Searching crystals that contain silicon for a given band gap

I searched 12 crystals that contain silicon for a band gap of 1.1 eV, with a tolerance of 0.2 eV, calculating one candidate at a time with PBE+D3(BJ) in GPAW 26.7.0. All geometries had been relaxed with PBEsol before I ran these calculations. I started from the mean atomic mass, which is known for all candidates:

```
candidate           mean atomic mass (u)
SiGeO4 (F-43m)                     27.45
Si2SnO6 (C2)                       30.10
ZnCdSi2O6 (R3)                     33.00
Si2GeC (P-4m2)                     35.20
K2SiF6 (Fm-3m)                     24.47
Li2BeSiO4 (C222_1)                 14.37
Si2GeSnO8 (P2)                     31.29
Si2GeSnSe8 (P2)                    73.27
Si2GeN4 (P2_1/m)                   26.40
AlAg12SiSb2 (Fmm2)                 99.56
SiGe5N8 (F-43m)                    35.95
SiGe8SnC2 (Cm)                     62.65
```

In earlier results for crystals that contain silicon, the ones with a higher mean atomic mass mostly had a smaller band gap, which is what I used here.

I began with K2SiF6. Its band gap comes out at 7.6 eV. This is too high, so a crystal with a higher mean atomic mass is next: AlAg12SiSb2, with 99.56 u. It gives 0.0 eV. The value is too low, so Si2GeSnSe8 is tried next for its lower mean atomic mass of 73.27 u. It gives 1.2 eV. This is the one, and the search ends here.